The goal here is to find the uniaxial strain along z at which TiO2 (anatase) has a pressure of 2.68 GPa, within 0.20 GPa. We answer this with LDA, using the unnamed plane-wave code. The runs can only be made at the following settings: -3, -2.4, -1.8, -1.2 and −0.6 %.

We start at −2.4 %. This gives 4.28 GPa. To correct a value that is too high, we use the fact that stretching a crystal lowers the pressure in it. This leads to −1.8 %, and the run gives 3.19 GPa. We are closer now, but not yet there. Going further in the same direction, to −1.2 %, yields 2.13 GPa. The search ends without a match. Between −1.8 % and −1.2 % the result passes 2.68 GPa, yet both values stay outside the tolerance. The best available choice is −1.8 %, which gives 3.19 GPa. A linear estimate places the target at about −1.51 %.